Here the task is to find, among 12 films that contain chlorine, a crystal whose ionisation energy is 7.14 eV, with a tolerance of 0.10 eV. Each candidate is calculated separately with PBE0@PBE, running GPAW. For the structures I relied on a prior relaxation with PBEsol, a separate method from the one behind these numbers. From earlier calculations I already know the band gap of each candidate:

| candidate | crystal structure | film | band gap (eV) |
|---|---|---|---|
| BaCaH2Cl2(100) | – | 9 Å, Ca at the surface | 5.91 |
| RbKCl2(11-20) | R-3m | 9.0 Å | 6.35 |
| RbCl(001) | rock salt | 19.6 Å | 6.84 |
| AgBiSCl2(100) | Cmcm | 6.0 Å | 3.69 |
| KAgCl2(001) | – | 11 Å, K at the surface | 3.76 |
| BaSrH2Cl2(100) | – | 9 Å, Sr at the surface | 5.89 |
| BaPbH2Cl2(100) | – | 9 Å, Pb at the surface | 3.63 |
| CsMgCl3(10-10) | P6_3/mmc | 12.5 Å | 7.16 |
| RbBa2PCl2(11-20) | P-6m2 | 6.7 Å | 1.70 |
| Ca2BrCl3(11-20) | P-6m2 | 11.8 Å | 6.13 |
| Li4PCl(11-20) | R-3m | 6.3 Å | 2.64 |
| Rb2K3Cl5(010) | C2/m | 8.0 Å | 6.17 |

Within films that contain chlorine, earlier results point to a trend: the band gap and the ionisation energy mostly increase together. I choose the next candidate with this in mind.

The first candidate is Ca2BrCl3(11-20). It gives 7.55 eV. That is too high, so I turn to a crystal with a smaller band gap: BaSrH2Cl2(100), at 5.89 eV. It gives 6.73 eV. The value falls short, so I look for a larger band gap and pick BaCaH2Cl2(100), at 5.91 eV. Its result is 7.07 eV. This is close enough to the target of 7.14 eV, so I stop here with this crystal after three runs.